Which strain along [100] under uniaxial stress gives the wanted uniaxial stress for SiGe3 (P-4m2)

At which strain along [100] under uniaxial stress does the uniaxial stress of SiGe3 (P-4m2) equal 1.07 GPa, within 0.10 GPa? Calculations with GFN1-xTB in tblite settle it. Settings are fixed in advance. They are -1.5, -0.75, +0.75 and +1.5 %, and runs are possible at these only.

The first run is at -1.5 %. It gives -1.54 GPa.
So far the result is too low. Since more stretching needs more tensile stress, the search moves to +0.75 %. That run gives 0.72 GPa.
The target is still ahead in the same direction. The next setting is +1.5 %. It yields 1.39 GPa.
No setting meets the target. Its value, 1.07 GPa, falls between the results for +0.75 % and +1.5 %. These two settings are neighbours. Both miss by more than the tolerance. +1.5 % comes closest, with 1.39 GPa. Linear interpolation puts the target at about +1.14 %.

The following table gathers every run from the text. Each appears in the order it was made.

```
strain (%)  uniaxial stress (GPa)
-1.5                        -1.54
0.75                         0.72
1.5                          1.39
```